## Search for a target basal-plane lattice thermal conductivity at 300 K among crystals of space group P4/nmm

Among 10 crystals of space group P4/nmm, one with a basal-plane lattice thermal conductivity at 300 K of 2.64 W/(m K) within 0.10 W/(m K) is sought. Candidates are calculated one after another using PBEsol in VASP 6.6.1.

The following table gives the known mean atomic mass of every candidate.

| candidate | mean atomic mass (u) |
|---|---|
| CsKS | 68.0 |
| KMgSb | 61.7 |
| CsLiS | 57.3 |
| KMgP | 31.5 |
| KMgAs | 46.1 |
| CsLiSe | 72.9 |
| KLiSe | 41.7 |
| CsCdP | 92.1 |
| KMgBi | 90.8 |
| KLiTe | 57.9 |

The choice of candidates rests on a trend seen in earlier results for crystals of space group P4/nmm, where a higher mean atomic mass mostly comes with a lower basal-plane lattice thermal conductivity at 300 K.

The initial calculation, for CsLiSe, yields 1.59 W/(m K). The value lies below the target. The search therefore moves to KLiTe, with a lower mean atomic mass of 57.9 u, and obtains 2.64 W/(m K). This crystal thus meets the target of 2.64 W/(m K) within the tolerance and ends the search after two runs.